## Finding the biaxial strain in the (0001) plane that gives Bi2S3 (R-3m) a chosen volume per atom

Using CP2K 2026.2 with optB88-vdW, we search for the biaxial strain in the (0001) plane at which Bi2S3 (R-3m) reaches a volume per atom of 26.572 Å³, within 0.040 Å³. Calculations are available only at the following settings: -1.5, -0.75, 0, +0.75 and +1.5 %.

The search begins at 0 %, where the result is 26.935 Å³. The value so far is too high. Since stretching a crystal usually gives it more volume, the next setting should lie on the side this indicates, so we try -0.75 %. It gives 26.753 Å³. A linear estimate from the last two runs puts the target at about -1.50 %. The nearest setting we can use is -1.5 %, and it gives 26.565 Å³. That is close enough to 26.572 Å³, and the search stops after three runs.